# A screen of crystals that contain bismuth by band gap

To find a crystal with a band gap of 1.078 eV within 0.080 eV among 8 crystals that contain bismuth, candidates are calculated one after another with HSE06@PBE in GPAW 26.7.0. The crystal structures had been relaxed beforehand with PBE.

The search can draw on the mean atomic mass, which is known for every candidate:

| candidate | structure | mean atomic mass (u) |
|---|---|---|
| KSn2BiO6 | Amm2 | 58.1 |
| Cs2PdBiAs | Amm2 | 131.2 |
| LiBeBi | P6_3/mmc | 75.0 |
| InBiTeS2 | Imm2 | 103.1 |
| Bi2SeO2 | I4/mmm | 105.8 |
| Ba2TaBiO6 | Fm-3m | 76.1 |
| Sn4BiSb3O14 | R-3m | 57.9 |
| Ba3BiP | P-6m2 | 130.4 |

The choice is guided by earlier results for crystals that contain bismuth: in these, a higher mean atomic mass mostly comes with a smaller band gap. For Ba2TaBiO6, the first candidate, the result is 3.874 eV. With the result above the target, the search moves to a higher mean atomic mass and takes Cs2PdBiAs (131.2 u), which gives 1.041 eV. This crystal is the one sought, which ends the search after two runs.